# Finding the strain along [001] under uniaxial stress that gives BaCrSb2 (I4/mmm) a chosen volume per atom

We want to find the strain along [001] under uniaxial stress at which BaCrSb2 (I4/mmm) has a volume per atom of 28.448 Å³, give or take 0.008 Å³. To find it, we run PBEsol calculations in the unnamed plane-wave code. The available settings are limited to -2.25, -1.5, -0.75 and 0 %.

The first calculation is done at 0 %. It comes out at 28.506 Å³.
Our current value is too high, and stretching a crystal usually gives it more volume. The search therefore moves to -1.5 %, which gives 28.387 Å³.
A straight line through the last two runs reaches the target at about -0.73 %. The nearest setting available is -0.75 %, which gives 28.446 Å³.
The result falls within the tolerance, so the search is finished after three runs.

Here is a summary of all the runs above, kept in the order in which they were carried out.

```
strain (%)  volume per atom (Å³)
0                         28.506
-1.5                      28.387
-0.75                     28.446
```